Searching crystals that contain scandium for a target density

We now ask which of 13 crystals that contain scandium has a density of 3.8 g/cm³, within 0.2 g/cm³, calculating the density for one candidate at a time with r2SCAN+rVV10 in the unnamed code. The mean atomic mass of each candidate is known beforehand and is listed below.

\begin{tabular}{lrr}
\hline
candidate & structure & mean atomic mass (u) \\
\hline
LaScFeBiO6 & R3 & 54 \\
LuSc3Au4Sn4 & P-43m & 131 \\
Sc2InN3 & P4/mmm & 41 \\
LaSc2GaO6 & R3 & 39 \\
MgSc & CsCl type & 35 \\
Sc2O3 & R-3 & 28 \\
Li12Sc4SO11 & Amm2 & 17 \\
YSc4N5 & Immm & 34 \\
YScAl2O6 & R3 & 28 \\
Sc3ZnO & Pm-3m & 43 \\
ScAlGa2O6 & P-6m2 & 31 \\
ScAlSb2O6 & R3m & 41 \\
ScAlBN3 & P3m1 & 21 \\
\hline
\end{tabular}

Earlier results for crystals that contain scandium show that those with a higher mean atomic mass mostly have a higher density, and this guides our choice among the candidates.

Our first choice is Sc2InN3, for which we obtain 5.8 g/cm³. As the last result is too high, we pick Li12Sc4SO11, whose mean atomic mass of 17 u is lower, and find 2.4 g/cm³. To raise the result, a candidate with a higher mean atomic mass is selected: LaSc2GaO6 (39 u), giving 5.5 g/cm³. This is too high, so a crystal with a lower mean atomic mass is chosen next: Sc2O3, with a mean atomic mass of 28 u. It gives 3.8 g/cm³. The result lies close enough to the target of 3.8 g/cm³, and this crystal is therefore the one sought.